# Target minimum direct gap of ZnHgS2 (P3m1) reached through the biaxial strain in the (0001) plane

For ZnHgS2 (P3m1), the biaxial strain in the (0001) plane giving a minimum direct gap of 1.119 eV (within 0.008 eV) is determined by a series of GLLB-SC runs in GPAW. The geometries were taken from an earlier relaxation with LDA. No settings other than -1.6, -0.8, 0, +0.8 and +1.6 % were considered in the runs.

At 0 %, the first run yields 1.089 eV. Too low a value is obtained, so a second run is made at -1.6 % to establish the direction. The result is 0.987 eV. From the last two runs, a straight line suggests about +0.47 %. The closest setting available is +0.8 %, which yields 1.121 eV. This is within the tolerance, and the search is ended.